**Which of the point defects in crystals that contain selenium has the change in volume per atom we want**

Out of 13 point defects in crystals that contain selenium, we look for one with a change in volume per atom of -1.721 %, within 0.200 %, and compute the change in volume per atom one candidate at a time with LDA in GPAW 26.7.0.

We know the distance to the site's neighbours of every candidate from earlier calculations. The table shows them.

```
candidate   crystal structure                      defect  mean distance to neighbours (Å)
Bi2Se                   P-3m1                    12.5% Fe                            2.656
NbW3SeS7                 P3m1                    14.3% Sb                            2.872
Cd4Te2SeS                Pmm2                      25% Ag                            2.607
Mg3HgSe2S2               P3m1                      25% As                            2.593
Ga2TeSe                P6_3mc  As-doped, cell of 32 atoms                            2.434
Bi2Se3                   R-3m                    8.33% Cl                            3.076
Ga4Se3S                  P3m1                    6.25% Si                            2.371
HfSnTeSe3                P3m1                    16.7% Cl                            2.830
TaNbSe2S2                P3m1                      25% As                            2.674
Zn4CdSe2S3                R3m  Br-doped, cell of 30 atoms                            2.602
Cd3Te2Se                I-4m2                      20% Cl                            2.756
W2Se3S                   P3m1  As-doped, cell of 24 atoms                            2.526
AlCuSe2                 I-42d  Be-doped, cell of 32 atoms                            2.228
```

We lean on a trend from earlier results. In point defects in crystals that contain selenium, the ones with a larger distance to the site's neighbours mostly show a larger change in volume per atom, and that tells us where to look.

The first candidate is Cd3Te2Se with 20% Cl, which gives 0.878 %. That is too high, so we pick a crystal with a smaller distance to the site's neighbours: Mg3HgSe2S2 with 25% As, at 2.593 Å, which gives -0.031 %. We take a linear estimate through the last two results: a distance to the site's neighbours of about 2.290 Å. The best match left is Be-doped AlCuSe2, at 2.228 Å, which gives -1.802 %. That matches what we want, so this crystal is our answer.